Dependence of the effective hole mass of GaIn4As5 (Cm) on share of In replaced by Al

The share of In replaced by Al is sought at which GaIn4As5 (Cm) has an effective hole mass of 0.19 mₑ, with a tolerance of 0.01 mₑ. Calculations with r2SCAN in VASP decide the question. Runs can be performed at 37.5, 62.5, 75 and 100 %, and at no other setting.

The first run, at 75 %, gives 0.22 mₑ.

This is too high. A single run does not show the direction of change, so a second run is made at 37.5 %, giving 0.14 mₑ.

From the last two runs a linear estimate gives about 61 %, so the next run is at 62.5 %, the nearest setting to it. It returns 0.19 mₑ.

The deviation from 0.19 mₑ is within the tolerance. The search is complete after three runs.

The following table lists each run described above, in the order performed.

| share replaced (%) | hole mass (mₑ) |
|---|---|
| 75 | 0.22 |
| 37.5 | 0.14 |
| 62.5 | 0.19 |